### A search among crystals that contain indium for a chosen maximum zone-centre phonon frequency without LO shift

The task here is to find, among 15 crystals that contain indium, a crystal whose maximum zone-centre phonon frequency without LO shift is 181.8 cm⁻¹ within 20.0 cm⁻¹. Each candidate is calculated in turn with PBE+D3(BJ) in CP2K. The table below lists the bulk modulus of each candidate, as known from earlier calculations.

```
candidate,structure,bulk modulus (GPa)
In2SeS,R3m,29.9
In2SeS,P-6m2,30.1
GaInS2,R3m,34.0
AlInSbAs,P3m1,53.5
InP,zinc blende,65.0
Ga2In2Sb3As,R3m,47.0
AlInSe3,P6_3/mmc,64.4
AlInSbP,P3m1,57.8
Al2GaInO6,R3,194.9
InBSbAs,R3m,69.4
InSb,wurtzite,41.1
InTe,C2/m,28.9
AlIn2As3,P3m1,58.8
In2TlP3,P3m1,59.9
InAlSb2,R3m,47.5
```

For crystals that contain indium, earlier results indicate that the maximum zone-centre phonon frequency without LO shift is mostly higher where the bulk modulus is higher. The choice of candidates follows this trend.

The search opens with Al2GaInO6, which gives 689.6 cm⁻¹. The result lies above the target, and we therefore turn to a crystal with a lower bulk modulus: InAlSb2, whose bulk modulus is 47.5 GPa. It gives 312.4 cm⁻¹. Since the value is too high, we choose InTe, which has a lower bulk modulus of 28.9 GPa. The calculation yields 181.1 cm⁻¹. With this value inside the tolerance, the search is complete after three runs, and this crystal is the one sought.